### Setting the density of states near the Fermi level of BaFe2As2 (I4/mmm) by adjusting the pressure

I want the pressure at which BaFe2As2 (I4/mmm) has a density of states near the Fermi level of 0.626 states/eV per atom, to within 0.007 states/eV per atom. To find it, I run PBE calculations in CP2K. All structures were first relaxed with PBEsol, and I used them as they were. The settings available to me are 0, 5, 10 and 20 GPa, and nothing in between.

The first run, at 0 GPa, gives 0.654 states/eV per atom.

Starting from the extreme setting gave a value that is too high, so I move inward to 5 GPa. The result is 0.623 states/eV per atom.

With this I have met the target of 0.626 states/eV per atom after two runs.